### Searching crystals of space group P4_12_12 for a target minimum direct gap

This part records a search among 8 crystals of space group P4_12_12 for a minimum direct gap of 10.6 eV, within 0.2 eV. Each candidate was calculated on its own with GLLB-SC in GPAW. All structures come from an earlier relaxation with PBEsol, and I used them as they were.

Each candidate is listed below with its mean atomic mass, known in advance.

```
candidate  mean atomic mass (u)
CO2                       14.67
GeO2                      34.88
ZnP2                      42.44
PbF2                      81.73
SnF2                      52.24
LiAlO2                    16.48
SiO2                      20.03
GeF2                      36.88
```

Earlier results show that, among crystals of space group P4_12_12, a higher mean atomic mass mostly goes with a smaller minimum direct gap. This guided which candidate I tried next.

The search began with PbF2, which gave a minimum direct gap of 7.0 eV.

Since the result was too low, the next candidate needed a lower mean atomic mass. I chose SnF2, with 52.24 u, and got 5.7 eV.

With SnF2 the value moved away from the target, which the rule of thumb did not predict. The mean atomic mass is not the whole story, and I continued. To bring the value up, I turned to a crystal with a lower mean atomic mass. That was CO2, at 14.67 u, which gave 10.6 eV.

The value is close enough to 10.6 eV, so this crystal is the one I wanted, found after three runs.